At which biaxial strain in the (110) plane does the mean nearest-neighbour distance of NiO (rock salt) come to 2.0332 Å, within 0.0030 Å? Rigid-ion Morse calculations in LAMMPS were used to find out. The calculations could be set up at -3, -2, -1 and 0 % and at no other settings.

The first run, at 0 %, gave 2.0948 Å. The last result was too high. The next setting, -2 %, was chosen on the side indicated by the fact that stretching a crystal usually moves its atoms apart. It gave 2.0529 Å.

The last two runs, joined by a straight line, indicated about -2.9 %. At -3 %, the closest available, the result was 2.0320 Å. At -3 %, the value of 2.0320 Å was within tolerance, and the search ended after three runs.